Search for a target maximum atomic orbital moment among crystals of two elements

I was looking for one among 14 crystals of two elements with a maximum atomic orbital moment of 0.031 μB, to within 0.003 μB. Each candidate was calculated in turn in VASP using r2SCAN+SOC. All structures had been relaxed with PBEsol first, and the calculations here were done on those. The maximum atomic spin moment of each candidate was already known from earlier calculations:

<table>
<tr><th>candidate</th><th>structure</th><th>max. spin moment of an atom (μB)</th></tr>
<tr><td>TaFe3</td><td>Cu3Au type</td><td>1.9</td></tr>
<tr><td>Mn3Ge</td><td>P6_3/mmc</td><td>1.9</td></tr>
<tr><td>CoNi</td><td>CsCl type</td><td>1.9</td></tr>
<tr><td>Au4Mo</td><td>C2/m</td><td>2.1</td></tr>
<tr><td>CrS</td><td>NiAs type</td><td>3.0</td></tr>
<tr><td>CoNi5</td><td>C2/m</td><td>1.9</td></tr>
<tr><td>Gd2O3</td><td>P-3m1</td><td>6.7</td></tr>
<tr><td>GdZn</td><td>CsCl type</td><td>7.0</td></tr>
<tr><td>CoNi</td><td>P4/mmm</td><td>1.9</td></tr>
<tr><td>CrN</td><td>I4/mmm</td><td>2.6</td></tr>
<tr><td>MnSe</td><td>NiAs type</td><td>4.1</td></tr>
<tr><td>MnPt7</td><td>Cmmm</td><td>4.0</td></tr>
<tr><td>TiCo</td><td>CsCl type</td><td>1.3</td></tr>
<tr><td>CoCu5</td><td>C2/m</td><td>1.8</td></tr>
</table>

For crystals of two elements, a larger maximum atomic spin moment had mostly gone with a smaller maximum atomic orbital moment in earlier results. I chose candidates with that in mind. The search began with GdZn, for which I got 0.019 μB. Too low, so I moved to a smaller maximum atomic spin moment and tried Gd2O3, whose maximum atomic spin moment is 6.7 μB. The result was 0.004 μB. The step to Gd2O3 led away from the target, against expectation, so the maximum atomic spin moment did not tell the whole story. The search continued. Since the value was too low, I went for MnPt7, with a smaller maximum atomic spin moment of 4.0 μB. It came out at 0.028 μB. Since that was close enough to 0.031 μB, this crystal was the one sought.